### Picking out one of the crystals that contain strontium with a given bulk modulus

Here there are 13 crystals that contain strontium, and the goal is the one whose bulk modulus comes to 26.2 GPa, within 6.0 GPa. Each candidate is calculated separately with r2SCAN, using the unnamed plane-wave code. From earlier calculations we already know the volume per atom of each candidate, which is listed here:

```
candidate	structure	volume per atom (Å³)
BaSrZrTiO6	I-4	13.368
SrCu2N2	P2/m	13.970
BaSrTiSnO6	F-43m	13.036
Sr6AlGaN6	P-6	19.180
RbSr2AsBr2	P-6m2	35.548
SrBiSbO6	P312	15.274
Sr2MgBiO6	Fm-3m	13.598
Sr2HfGeO6	Fm-3m	12.317
BaSrAsCl	P4/mmm	33.019
Sr4TeS3	Pm-3m	30.351
Sr2LiRuO6	I4/m	11.899
SrTiO3	I4/mcm	11.916
Sr2ZnAsP	Cmc2_1	26.256
```

We lean on earlier results for crystals that contain strontium here, which show that those with a larger volume per atom mostly have a lower bulk modulus. First up is Sr2LiRuO6, which gives 100.1 GPa. The value lies above the target. A crystal with a larger volume per atom should help, so Sr2ZnAsP (26.256 Å³) is next, giving 49.1 GPa. A straight line through the last two results puts the target at a volume per atom of about 32.703 Å³. Among the candidates left, BaSrAsCl comes nearest with 33.019 Å³, and it gives 36.5 GPa. The result is too high, so a crystal with a larger volume per atom comes next: RbSr2AsBr2, with a volume per atom of 35.548 Å³. It gives 25.0 GPa. With that result, close to 26.2 GPa, this crystal is the one the search was looking for.